We searched 13 films with (11-20) faces for one with an ionisation energy of 5.609 eV, within 0.050 eV, computing the ionisation energy of each candidate in turn with PBE+D3 in CP2K. Each structure was first relaxed with PBE, and these calculations started from the result.

Earlier calculations provide the band gap for the candidates, as summarised in the table.

```
candidate          crystal structure                   film  band gap (eV)
Na3Li3Sb2(11-20)                P3m1                 10.1 Å          0.699
InCuO2(11-20)                   R-3m                  5.0 Å          0.232
Ga2AsP(11-20)                    R3m                  4.0 Å          1.776
Cd5Te2Se2S(11-20)                R3m                  4.5 Å          2.037
GaAl3N4(11-20)                  P3m1                  6.3 Å          2.493
Ga5SbAs2P2(11-20)                R3m                  8.1 Å          1.009
CaCd2As2(11-20)                P-3m1                  4.5 Å          1.079
GaP(11-20)                  wurtzite                  5.8 Å          1.171
Ga4SbAsP2(11-20)                 R3m                  6.1 Å          0.314
Al2O3(11-20)                    R-3c                  7.2 Å          3.137
Ga2SbP(11-20)                   P3m1                  6.2 Å          0.409
Zn6Cd2S7O(11-20)                   –  8 Å, O at the surface          1.942
ZnCdTeSe(11-20)                  R3m                  6.6 Å          1.565
```

Earlier results for films with (11-20) faces show that those with a larger band gap mostly have a higher ionisation energy, which guides the choice among these candidates.

The search began with Na3Li3Sb2(11-20), with a result of 3.365 eV. The value is below the target, and the next candidate therefore has a larger band gap. For Al2O3(11-20), with 3.137 eV, the result is 7.019 eV. The last two results, taken on a straight line, call for a band gap near 2.196 eV, and the best match remaining, Cd5Te2Se2S(11-20) with 2.037 eV, gives 5.508 eV. This is too low, so we turned to a crystal with a larger band gap: GaAl3N4(11-20), whose band gap is 2.493 eV, gives 5.875 eV. Taken together, the results so far and the rule guiding the search place the wanted crystal at a band gap between 2.037 eV and 2.493 eV, but none of the remaining untried candidates falls in that range. The closest result was that of Cd5Te2Se2S(11-20), at 5.508 eV, so the search ends here after four runs without a match.